We want the thickness of a film with (10-11) faces at which the band gap of SrMg2As2 (P-3m1) comes to 1.88 eV, give or take 0.01 eV. Calculations with r2SCAN in the unnamed plane-wave code should tell us. We can run the calculations at 6.8, 10.1, 13.5 and 16.9 Å and at no other settings.

Starting point: 13.5 Å, which gives 1.84 eV. This falls short of the target, but from one run the direction is unclear. A run at 6.8 Å gives 2.01 eV.

We now have the target bracketed by 6.8 Å and 13.5 Å. Next is 10.1 Å, between them, giving 1.88 eV. That result is within the tolerance, which wraps up the search after three runs.